# Worked example: searching crystals that contain magnesium for a target band gap

Our goal is a crystal with a band gap of 2.69 eV, allowing 0.20 eV either way. There are 16 crystals that contain magnesium to choose from, and each calculation, done with GLLB-SC in GPAW 26.7.0, covers one of them. The atomic positions and cell shapes were taken from a relaxation with PBEsol. To guide the choice, we use the mean atomic mass, which is known for all candidates:

```
candidate              mean atomic mass (u)
Mg3ZnS4 (P-43m)                          33
MgZnO2 (Pmmn)                            30
MgTiBi2O6 (R-3)                          59
MgZnTeSe (R3m)                           74
Mg6P3BrCl2 (R32)                         32
MgZn2Te3 (P3m1)                          90
MgZn5Te3S3 (P3m1)                        69
Mg2Zn4Te3S3 (P3m1)                       66
LiMgAs (half-Heusler)                    35
MgS (rock salt)                          28
MgZn3S4 (Pmn2_1)                         44
MgTe (wurtzite)                          76
Mg5Cd3S8 (P222)                          45
MgZn3Se2S2 (P3m1)                        55
Mg2ZnS3 (P-3m1)                          35
Mg2Cd4Te3Se3 (P3m1)                      93
```

Among crystals that contain magnesium, a higher mean atomic mass has mostly gone with a smaller band gap in earlier results, which tells us where to look.

1. First up is Mg2Cd4Te3Se3, with a result of 1.38 eV.
2. This is too low, so a crystal with a lower mean atomic mass is chosen next: MgZnTeSe, with a mean atomic mass of 74 u. It gives 2.87 eV.

So this crystal is the one we were looking for.